Using r2SCAN in the unnamed plane-wave code, candidates from 9 crystals of space group F-43m are calculated one after the other until one has an elastic constant C12 within 3.0 GPa of 178.7 GPa.

Earlier calculations already give the formation energy of every candidate, listed below.

```json
[
  {"candidate": "MnCoIrGe", "formation energy (eV/atom)": -0.363},
  {"candidate": "Mg4SiGeO8", "formation energy (eV/atom)": -2.791},
  {"candidate": "Li2InPt", "formation energy (eV/atom)": -0.632},
  {"candidate": "TiSiO4", "formation energy (eV/atom)": -3.092},
  {"candidate": "TiTaRuW", "formation energy (eV/atom)": -0.118},
  {"candidate": "AlCuWMo", "formation energy (eV/atom)": 0.155},
  {"candidate": "TiNbRhMo", "formation energy (eV/atom)": -0.445},
  {"candidate": "GaAgPtRu", "formation energy (eV/atom)": 0.007},
  {"candidate": "TiMnRhGe", "formation energy (eV/atom)": -0.545}
]
```

Guiding the choice: in earlier results for crystals of space group F-43m, those with a higher formation energy mostly had a higher elastic constant C12.

TiSiO4 is calculated first and gives 109.4 GPa. Too low. Next is Li2InPt, which has a higher formation energy (-0.632 eV/atom), giving 74.3 GPa. Moving on, since the result for Li2InPt went away from the target and does not fit the tendency. The formation energy does not settle everything. With the value too low, AlCuWMo comes next for its higher formation energy of 0.155 eV/atom, and it gives 194.6 GPa. The linear estimate from the last two results is a formation energy of about 0.051 eV/atom. Of the crystals left, GaAgPtRu, at 0.007 eV/atom, is nearest, and it gives 180.4 GPa. Found it. This crystal meets the tolerance after four runs.